## Identification of a crystal with a given band gap among crystals of three elements

The aim was to identify, among 16 crystals of three elements, a crystal whose band gap equals 5.390 eV to within 0.200 eV. Calculations at the GLLB-SC level were run with GPAW for one candidate at a time. Structural relaxation had been performed with r2SCAN+rVV10 before the calculations reported here. The table below gives the previously known mean atomic mass of each candidate.

```
candidate  structure  mean atomic mass (u)
SnICl           Pnma                 93.69
SiHCl2        P2_1/c                 25.00
Mo4Te5Se3         Cm                104.89
Sn4Se3S           Pm                 92.98
W4TeS7           R3m                 90.62
IrTe6I3         R-3c                133.85
Sn2TeSe       Pmn2_1                111.00
Ge7SnSe8          Cm                 78.68
GaBN2          P-62m                 27.14
Al3B4N7           Cm                 15.87
SnPbO2          Pma2                 89.48
Pb2TeSe       Pmn2_1                155.24
PbSnS2          Amm2                 97.51
Ga5BN6         P-62m                 36.96
Mo4TeS7          R3m                 61.32
HfSnO3           R-3                 69.04
```

Since, for crystals of three elements, a higher mean atomic mass has mostly been accompanied by a smaller band gap in earlier results, candidates are chosen with this in view.

The search was started with Pb2TeSe. Its band gap was found to be 1.095 eV.

A result below the target was obtained, so HfSnO3 was selected, having a lower mean atomic mass of 69.04 u. The calculation gave 3.776 eV.

A linear estimate from the last two results placed the target at a mean atomic mass of about 17.15 u. The nearest candidate left was Al3B4N7 (15.87 u), which gave 5.354 eV.

This crystal is therefore the one that was sought, and the search is ended.